We look for the biaxial strain in the (001) plane at which TiNb2VO8 (Pmmm) has a volume per atom of 11.3 Å³ (to within 0.1 Å³), using MACE-MPA-0 in MACE 0.3.16. Runs can be performed at -1.5, 0, +1.5 and +3 %, but not at any intermediate setting.

Starting at +1.5 %, we obtain 11.9 Å³. Because stretching a crystal usually gives it more volume, a value that is too high points toward 0 %. That run gives 11.6 Å³. The last two runs suggest, on a straight line, a setting of about -1.5 %. We use -1.5 % and get 11.3 Å³. The result falls within the tolerance, and no further runs are needed.